## Sb (Pm-3m): finding the pressure that gives a chosen mean nearest-neighbour distance

The task is to find the pressure that gives Sb (Pm-3m) a mean nearest-neighbour distance of 3.074 Å, to within 0.002 Å. The mean nearest-neighbour distance is calculated with PET-OMat-S in UPET 0.3.1. Runs are possible at 0, 0.5, 1, 1.5 and 2 GPa and at no other setting.

A first calculation at 0 GPa gives 3.098 Å.

The value so far is too high. It is known that pressure usually brings the atoms closer together. The next setting is therefore 1 GPa, on the side this points to. It gives 3.075 Å.

This lies within the tolerance. The search ends here.